### Finding the biaxial strain in the (010) plane that gives Ta5NbN6 (Cm) a chosen density

The question is: what biaxial strain in the (010) plane brings the density of Ta5NbN6 (Cm) to 13.207 g/cm³, to within 0.020 g/cm³? The calculations use r2SCAN in VASP. Only the following settings can be used in a run: -0.5, 0, +0.5 and +1 %.

The first setting tried is +1 %, which gives 12.898 g/cm³. At this point the result is too low. It is known that stretching a crystal usually lowers its density. Applying this, the next setting is +0.5 %, and the run gives 12.998 g/cm³. A straight line through the last two runs reaches the target at about −0.55 %. The nearest available setting is −0.5 %, and it gives 13.198 g/cm³. The value is close enough to the target of 13.207 g/cm³, so no further run is needed.